## Search among crystals that contain aluminium for a set effective hole mass

The aim is to find which of 12 crystals that contain aluminium has an effective hole mass of 1.018 mₑ, to within 0.040 mₑ. The effective hole mass is calculated for one candidate at a time with r2SCAN in the unnamed plane-wave code. Structural relaxation was carried out separately, with PBEsol, before these values were calculated.

Each candidate's minimum direct gap is already known from earlier work and is given in the table below.

```
candidate,structure,minimum direct gap (eV)
Al5In2Sb4AsP2,Cm,1.00
Al2In4Sb3P3,Cm,0.53
GaAlP2,Pmc2_1,1.93
NbAlO4,Pnc2,3.77
AlGaIn2As3P,Cm,0.99
LaAl2BiO6,P4/nbm,3.67
AlGa5As3P3,Cm,1.55
YSc3Al2N6,C2/m,0.87
AlGa2BN4,P3m1,3.35
LaLuAl2O6,P4/nbm,4.02
Al5In3Sb8,Cm,1.22
ScAl2Ga3As6,P3m1,1.35
```

Among crystals that contain aluminium, a larger minimum direct gap has mostly gone with a larger effective hole mass in earlier results. The search uses this to pick the next candidate.

The first calculation, for AlGa2BN4, gives an effective hole mass of 0.623 mₑ. The value is below the target. The next candidate has a larger minimum direct gap: LaLuAl2O6, at 4.02 eV, which gives 1.167 mₑ. Drawing a straight line through the two latest results gives a minimum direct gap of about 3.84 eV. NbAlO4, with 3.77 eV, is the nearest of those remaining and gives 2.021 mₑ. Contrary to the rule of thumb, NbAlO4 takes the value further from the target. Evidently the minimum direct gap is not the only factor. As the result is too high, the search moves to a smaller minimum direct gap, choosing LaAl2BiO6 (3.67 eV). This gives 1.036 mₑ. The search is complete after four runs, as this is the crystal sought.